# Screening crystals of three elements by their mean nearest-neighbour distance

We want a crystal with a mean nearest-neighbour distance of 2.2818 Å, give or take 0.0300 Å, from a set of 12 crystals of three elements. Each candidate gets its own r2SCAN calculation in the unnamed plane-wave code.

The mean atomic mass of each candidate is known in advance and listed here.

| candidate | structure | mean atomic mass (u) |
|---|---|---|
| NbAlC2 | P3m1 | 36 |
| Ca4Cl5F3 | Pm | 33 |
| Sr2MnO3 | Immm | 46 |
| Ba3SrO8 | Immm | 52 |
| TiAl2Ru3 | P4/mmm | 68 |
| SrCuO2 | P4/mmm | 46 |
| AlBP2 | P-4m2 | 25 |
| Ga3AlAs4 | P-43m | 67 |
| CuBiS2 | Pnma | 84 |
| Ag5BrCl4 | I4/mmm | 76 |
| ZnSnO2 | R-3m | 54 |
| BaSnS3 | P6_3/mmc | 70 |

In earlier results for crystals of three elements, the mean nearest-neighbour distance was mostly larger where the mean atomic mass was higher. This helps decide which candidate to try.

First up is Ba3SrO8, with a mean nearest-neighbour distance of 1.8751 Å. The result is too low. We move to Ag5BrCl4, whose mean atomic mass is higher at 76 u, and get 2.7450 Å. The linear estimate is a mean atomic mass of about 63 u. Ga3AlAs4, whose mean atomic mass is 67 u, comes nearest and gives 2.4542 Å. That is too high, so next is a crystal with a lower mean atomic mass. This is ZnSnO2, at 54 u, and it gives 2.2829 Å. That matches 2.2818 Å within the tolerance, so this is our crystal.